This search covers 11 bismuth-doped crystals. The target is a substitution energy of 2.75 eV, within 0.20 eV, and each candidate gets its own r2SCAN run in VASP. The table lists the change in volume per atom of each candidate from earlier calculations.

| candidate | crystal structure | defect | change in volume (%) |
|---|---|---|---|
| ZrGe3O8 | Immm | Bi-doped, cell of 24 atoms | 6.7 |
| Zn2SeS | R3m | Bi-doped, cell of 32 atoms | 3.1 |
| AlRu | CsCl type | Bi-doped, cell of 32 atoms | 3.0 |
| MgZnO2 | R-3m | Bi-doped, cell of 32 atoms | 6.6 |
| WN | WC type | Bi-doped, cell of 36 atoms | 5.0 |
| CdTe | P3_121 | Bi-doped, cell of 24 atoms | 0.5 |
| TaNb2Ru2W | P4mm | Bi-doped, cell of 24 atoms | 1.4 |
| SiGeO4 | Cmmm | Bi-doped, cell of 24 atoms | 8.2 |
| HfC | rock salt | Bi-doped, cell of 32 atoms | 2.0 |
| ZnSnP2 | I-42d | Bi-doped, cell of 32 atoms | 1.3 |
| SiSnC2 | R3m | Bi-doped, cell of 28 atoms | 0.7 |

Earlier results show a trend for bismuth-doped crystals. A larger change in volume per atom usually comes with a higher substitution energy. We choose candidates with this in mind.

The first candidate is Bi-doped HfC. Its substitution energy comes out as 8.47 eV. Above target. Bi-doped CdTe has a smaller change in volume per atom, 0.5 %, and gives 1.84 eV. The linear estimate is a change in volume per atom of about 0.7 %. The closest remaining candidate is Bi-doped SiSnC2, at 0.7 %, which gives 2.15 eV. The value is below the target. We move to a larger change in volume per atom and try Bi-doped TaNb2Ru2W (1.4 %), which gives 2.86 eV. This crystal is the one we were looking for.